Which of these 12 crystals that contain germanium has a Debye temperature of 423.91 K, within 20.00 K? I calculated the Debye temperature with LDA in GPAW 26.7.0, one candidate at a time.

For each candidate, the mean nearest-neighbour distance from earlier calculations is as follows.

```
candidate,structure,mean nearest-neighbour distance (Å)
SiGe2,Pmn2_1,2.39
GeTe,R3m,2.81
HfGeO4,I-4m2,1.92
GeC,rock salt,2.16
Be2Ge,antifluorite,2.29
LiAlGe,half-Heusler,2.56
GeC,zinc blende,1.97
GeS,R3m,2.54
ZrGeO4,I-4m2,1.92
GeSnO4,Cmmm,1.91
Cu2Ge,antifluorite,2.40
NaGe2,CdI2 type,2.65
```

The choice follows a trend seen earlier among crystals that contain germanium, where a larger mean nearest-neighbour distance mostly goes with a lower Debye temperature. I began with GeSnO4 and got 621.65 K. Too high. I moved to Be2Ge, whose mean nearest-neighbour distance is larger at 2.29 Å, and got 533.30 K. Drawing a straight line through the last two results points to a mean nearest-neighbour distance near 2.76 Å. I ran GeTe, with 2.81 Å, and got 265.90 K. From a linear estimate over the last two runs, the mean nearest-neighbour distance should be about 2.50 Å. The closest remaining candidate is GeS at 2.54 Å, which gives 384.22 K. The linear estimate from the last two points gives a mean nearest-neighbour distance of about 2.45 Å. Of the remaining crystals, Cu2Ge comes closest at 2.40 Å, with 230.98 K. Cu2Ge did not follow the rule of thumb and moved away from the target, so mean nearest-neighbour distance alone does not decide it. The search goes on. To bring the value up I chose SiGe2, with a smaller mean nearest-neighbour distance (2.39 Å). It gives 420.78 K. That matches the target of 423.91 K within the tolerance, so this crystal is the one, found after six runs.